Finding the strain along [110] under uniaxial stress at which GeO2 (rutile) reaches a target density

Finding the strain along [110] under uniaxial stress at which the density of GeO2 (rutile) is 6.32 g/cm³, within 0.01 g/cm³, took several r2SCAN+D3(BJ) calculations in the unnamed plane-wave code, which I describe below. The settings open to us are -2, -1, 0, +1 and +2 %, and no other values can be run.

I started at 0 % and got 6.27 g/cm³. The value so far was too low, and since stretching a crystal usually lowers its density, the next setting had to lie on the side that corrects this. I chose -2 %, which gave 6.36 g/cm³.

A linear estimate from the last two runs gives roughly -1.1 %, and since -1 % is the nearest available setting, I ran that and obtained 6.32 g/cm³. Since this lies within the tolerance, the search was complete after three runs.